### A target maximum zone-centre phonon frequency without LO shift among crystals of space group Pm-3m

The question: which of 16 crystals of space group Pm-3m has a maximum zone-centre phonon frequency without LO shift of 475.46 cm⁻¹, within 20.00 cm⁻¹? The maximum zone-centre phonon frequency without LO shift is calculated with PBE in the unnamed code, for one candidate at a time. From earlier calculations we have the bulk modulus of all candidates. The table lists them.

| candidate | bulk modulus (GPa) |
|---|---|
| Ta3NbC4 | 319 |
| Lu3InS4 | 81 |
| Zr4Se3S | 114 |
| Mg3InB | 49 |
| Cu3HgC | 136 |
| Sc3HfN4 | 219 |
| Sc3InB | 78 |
| Ni3HgC | 190 |
| Li3InB | 28 |
| Hf3NbC4 | 252 |
| Na3SI | 19 |
| CaNi3C | 145 |
| Cr3InN4 | 206 |
| LaLu3S4 | 95 |
| HfTa3C4 | 303 |
| Ti3InN4 | 237 |

Among crystals of space group Pm-3m, a higher bulk modulus mostly goes with a higher maximum zone-centre phonon frequency without LO shift. We use this to choose the next candidate.

The first candidate is HfTa3C4. Its maximum zone-centre phonon frequency without LO shift comes out at 647.33 cm⁻¹. Too high. The next candidate should have a lower bulk modulus. We take Ni3HgC (190 GPa), which gives 476.45 cm⁻¹. So this crystal is the one sought. We stop here.